Calculations with GLLB-SC in GPAW 26.7.0 were used to find the biaxial strain in the (0001) plane that brought the minimum direct gap of GaN (wurtzite) to 2.899 eV, within 0.030 eV. Structures used here came from an earlier relaxation with PBEsol. Settings available for the runs: 0, +1, +2 and +3 %. Nothing in between could be run.

Started at 0 %. Result: 3.227 eV. The result of the first run, made at an end of the range of settings, was too high. That left only the settings on one side. +2 % was tried next and gave 2.888 eV.

This result was close enough to the target of 2.899 eV, within the tolerance, and the search was finished. Interpolating between runs, exactly 2.899 eV would have been reached at about +1.94 %.